For 9 crystals that contain germanium, the aim was to find one with a transverse speed of sound of 3.8 km/s, within 0.1 km/s. The transverse speed of sound was obtained one candidate at a time, with PET-OMAD-S in UPET 0.3.1. From earlier calculations, the following values of volume per atom are available for the candidates:

| candidate | structure | volume per atom (Å³) |
|---|---|---|
| MgGeTeSe | P4/mmm | 23.295 |
| NaSiGeN3 | Cm | 11.412 |
| ZrTi2TaSi4Ge4 | C222 | 15.358 |
| La3GeI5 | P-1 | 38.819 |
| GePb5C4 | P3m1 | 20.532 |
| TiPtSiGe | Pm | 15.692 |
| Si4GeSn3 | P-43m | 25.404 |
| CsGeCl3 | R3m | 29.806 |
| GeSn4PbSe6 | C2/m | 25.854 |

The candidates were chosen with the help of earlier results for crystals that contain germanium, in which a larger volume per atom mostly goes together with a lower transverse speed of sound.

The first candidate taken was GePb5C4, and its transverse speed of sound came out as 1.6 km/s.

Too low, so the search moved to a smaller volume per atom, choosing NaSiGeN3 at 11.412 Å³. It gave 4.8 km/s.

The last two results, joined by a straight line, reach the target at a volume per atom of about 14.262 Å³. The candidate nearest to this, ZrTi2TaSi4Ge4 (15.358 Å³), gave 3.8 km/s.

This lies within the tolerance, and the search was stopped after three runs, with this crystal as the result.